## Screening crystals of space group Pm for a target Debye temperature

Among 10 crystals of space group Pm, one with a Debye temperature of 268.35 K, within 20.00 K, is sought. Candidates are calculated one at a time with PET-MAD-S 1.6 in UPET. Earlier calculations provide the volume per atom of every candidate, listed below.

```
candidate    volume per atom (Å³)
Cs4Hg2Te3S                  45.97
AlGa5As3N3                  16.35
Al2GaInP4                   21.69
GaAl3N4                     10.66
Sc2Sb2Te5Se                 31.02
Ti2PtMoSi4                  14.88
Si4GeSnN8                   11.70
NbW2CN2                     11.24
Al2In2SbAs3                 26.98
ZrTiSiGe                    16.91
```

Among crystals of space group Pm, those with a larger volume per atom have mostly had a lower Debye temperature in earlier results, and the choice of candidates follows this.

The first candidate is Si4GeSnN8, with a Debye temperature of 629.81 K. Too high. Next is Sc2Sb2Te5Se, whose volume per atom is larger at 31.02 Å³, giving 193.85 K. The last two results, joined by a straight line, reach the target at a volume per atom of about 27.72 Å³. Of the remaining crystals, Al2In2SbAs3 with 26.98 Å³ is closest. It gives 271.03 K. With the result inside the tolerance of the target, this crystal is the one sought. The search took three runs.